In this search, the setting that changes is the biaxial strain in the (001) plane, and the goal is an in-plane stress of 6.05 GPa for TiWO5 (Pmn2_1), within 0.70 GPa. All runs use r2SCAN in VASP. It helps to keep in mind that the calculations cover just -2.4, -1.2, +1.2 and +2.4 %, and nothing beyond these settings.

We begin at -1.2 %, which gives -3.68 GPa. It is known that more stretching needs more tensile stress. Because the result obtained so far is too low, the next run uses +2.4 %, and it yields 5.59 GPa. That result lies within the tolerance, and the search ends here, after two runs.